Matching an effective hole mass within crystals that contain cadmium

This search goes through 13 crystals that contain cadmium until one reaches an effective hole mass of 1.61 mₑ within 0.06 mₑ. Calculations use mBJ in VASP 6.6.1, one candidate at a time. Structure relaxation was done earlier, with PBEsol.

Known values of band gap from earlier calculations are collected here for all candidates.

| candidate | structure | band gap (eV) |
|---|---|---|
| Mg6Cd2Se3S5 | P3m1 | 2.654 |
| CsCdP3O6 | R3 | 5.191 |
| Mg2ZnCdO4 | R-3m | 3.424 |
| Mg2CdC3N6 | C2/m | 4.343 |
| Cd2SeSO8 | Amm2 | 5.054 |
| Zn3CdO4 | P-43m | 2.073 |
| CdS | wurtzite | 2.742 |
| CdHg2S3 | Imm2 | 1.245 |
| Cd2HgSe3 | I-4m2 | 1.223 |
| Cd2HgTe2Se | P3m1 | 0.758 |
| Cd5Se2S3 | R3m | 2.121 |
| Cd4SiGeO8 | P3m1 | 3.361 |
| Cd4Te3Se | P-43m | 1.714 |

Among crystals that contain cadmium, a larger band gap has mostly gone with a larger effective hole mass in earlier results. The search uses this to pick candidates.

1. We start with Zn3CdO4. Its effective hole mass comes out as 0.90 mₑ.
2. Below the target, so the search turns to a larger band gap. Mg2ZnCdO4, at 3.424 eV, yields 1.59 mₑ.

This crystal matches the target of 1.61 mₑ, and the search ends after two runs.